Goal: find which of 13 crystals of three elements has a formation energy of -0.39 eV/atom, within 0.03 eV/atom. We calculate the formation energy one candidate at a time with PBE in VASP. For guidance, the mean atomic mass of each candidate, already known:

```
candidate          mean atomic mass (u)
CaSc2S4 (spinel)                  36.89
Fe3Mo3B (Fd-3m)                   66.60
HoGa6Co6 (Immm)                   72.07
FeCoPd2 (I-4m2)                   81.90
HgPbSe2 (R-3m)                   141.43
BaCa3S (Pm-3m)                    57.92
InCuO (P-42m)                     64.79
ErV6Sn6 (Cmcm)                    91.17
Er5Al2Co2 (Pbam)                 112.01
La2Al8Mo (P4/mmm)                 53.60
Cd3WS6 (Fm-3m)                    71.34
Dy2Fe12P7 (P-6)                   57.71
Al5Sb2P3 (C2)                     47.14
```

In earlier results for crystals of three elements, those with a higher mean atomic mass mostly showed a higher formation energy. So we lean on the mean atomic mass when choosing.

Starting with Dy2Fe12P7: -0.73 eV/atom. Below target. Next is HoGa6Co6, with a higher mean atomic mass (72.07 u). Result: -0.33 eV/atom. Linear estimate: a mean atomic mass of about 69.92 u. The nearest remaining candidate is Cd3WS6 at 71.34 u, which gives 0.16 eV/atom. That went the wrong way for Cd3WS6. Mean atomic mass clearly isn't the whole story, but the search goes on. Since the value exceeds the target, the next candidate is BaCa3S, whose mean atomic mass is lower at 57.92 u. Its result is -0.63 eV/atom. The linear estimate points to a mean atomic mass of about 62.00 u. Closest among the rest is InCuO, with 64.79 u. Result: -0.39 eV/atom. That settles it: this is the crystal we were looking for.